At which biaxial strain in the (0001) plane does Hf3Se5S (R3) have an effective hole mass of 0.245 mₑ, to within 0.001 mₑ? Calculations with LDA in GPAW are used to answer this. The crystal structures used here had been relaxed beforehand with r2SCAN+D3(BJ). For now, the runs are limited to the settings -1, -0.5, 0, +0.5 and +1 %.

The first run, at 0 %, gives 0.251 mₑ. As the value is above the target and the direction is not yet known, a run at -1 % follows. The result is 0.242 mₑ. Following a linear estimate from the last two results, the target lies near -0.67 %, so the next run is at -0.5 %. It gives 0.245 mₑ. That is close enough to 0.245 mₑ, and the search stops after three runs.